### Which of the crystals of space group P2/m meets the mean nearest-neighbour distance requirement

Out of 14 crystals of space group P2/m, one with a mean nearest-neighbour distance of 2.4922 Å is wanted, within 0.0300 Å. The mean nearest-neighbour distance of each candidate is calculated separately, with PBEsol in GPAW 26.7.0. Each candidate's mean atomic mass is already available and is shown in the table below.

| candidate | mean atomic mass (u) |
|---|---|
| BaSrBi4O12 | 69.6 |
| Si5Ge | 35.5 |
| SiGe5 | 65.2 |
| Ge5Sn | 80.3 |
| MnCrB8 | 19.3 |
| TiNbMo2 | 83.2 |
| FeCoNiPt | 92.1 |
| YScAlInN4 | 41.5 |
| MgInSe2I | 84.8 |
| Hf2GeSnO8 | 56.4 |
| Ti3Al6Ni2W | 50.6 |
| HfTiMo2 | 104.6 |
| ScInSeO2 | 54.1 |
| TiNbV2O8 | 30.9 |

Since earlier results for crystals of space group P2/m mostly pair a higher mean atomic mass with a larger mean nearest-neighbour distance, the mean atomic mass of each candidate serves as a guide to its mean nearest-neighbour distance.

We start with BaSrBi4O12, which gives 2.1728 Å. The result is below the target. We therefore move to a crystal with a higher mean atomic mass, namely HfTiMo2 (104.6 u), which gives 2.6890 Å. From the last two results, a straight line reaches the target at a mean atomic mass of roughly 91.3 u. The remaining candidate closest to this is FeCoNiPt, at 92.1 u, and it gives 2.5459 Å. A linear estimate puts the target at a mean atomic mass of about 87.4 u. Of the remaining crystals, MgInSe2I comes closest with 84.8 u, and its calculation gives 2.6807 Å. The result for MgInSe2I moved away from the target, against the rule of thumb, so the mean atomic mass does not settle the matter on its own. The search continues. Since the value is too high, the next choice is Ge5Sn, with a lower mean atomic mass of 80.3 u. The result is 2.4950 Å. This crystal meets the requirement, and the search ends here.